We want a crystal with a Fermi velocity of 5.76 ×10⁵ m/s, within 0.10 ×10⁵ m/s, from a list of 9 crystals that contain antimony. Method: PBE+D3(BJ), program: GPAW 26.7.0, one candidate per run. The crystal structures were relaxed beforehand with PBEsol. The candidates with their known mean atomic mass:

```
candidate	structure	mean atomic mass (u)
MgIn2Sb	Cm	94
InAlSb2	P-6m2	96
InBSb2	P3m1	92
AuSbAsI	R3m	130
BeGeSb2	P3m1	81
Ag3Sb	Pmm2	111
ZnSnSb2	P-4m2	107
CuSbTe2	R-3m	110
Ca2CdSb	Amm2	79
```

Among crystals that contain antimony, a higher mean atomic mass mostly goes with a higher Fermi velocity in earlier results. We use that to guide the choice. The first run is ZnSnSb2, giving 6.05 ×10⁵ m/s. Since the value exceeds the target, the next candidate is InAlSb2, whose mean atomic mass is lower at 96 u. Its result is 5.67 ×10⁵ m/s. That matches 5.76 ×10⁵ m/s within the tolerance, so this is our crystal.